**Search among crystals that contain tin for a crystal with a prescribed band gap**

The search concerned 11 crystals that contain tin. A band gap of 3.1 eV, with a tolerance of 0.1 eV, was to be found, and the candidates were calculated one at a time at the LAK level with VASP. All structures had been relaxed previously, using HSE06.

The table below gives the previously known mean atomic mass of each candidate.

```
candidate         mean atomic mass (u)
Si3Sn3N8 (Pm)                       39
ZrSnO4 (Pmm2)                       46
ZnSnO3 (R3c)                        46
Lu2SnTe (I-42d)                    149
Cd4SiSnO8 (P2/m)                    52
Sr2TiSnO6 (I4/m)                    44
ZrSnO4 (I4_1md)                     46
Cd2SnO4 (Pbam)                      58
SrSnO3 (I4/mcm)                     51
ZrSnO4 (P-42_1m)                    46
BaSnF6 (R-3m)                       46
```

Earlier results for crystals that contain tin show that those with a higher mean atomic mass mostly have a smaller band gap. This is used to guide the choice of candidates.

The first candidate was ZrSnO4 (P-42_1m), for which a band gap of 3.7 eV was obtained.

A result above the target was obtained, so Cd2SnO4 was selected, having a higher mean atomic mass of 58 u. The calculation gave 1.4 eV.

A linear estimate from the last two results placed the target at a mean atomic mass of about 49 u. The nearest candidate left was SrSnO3 (51 u), which gave 3.1 eV.

The target of 3.1 eV is thus met within the tolerance, and the search is concluded after three runs.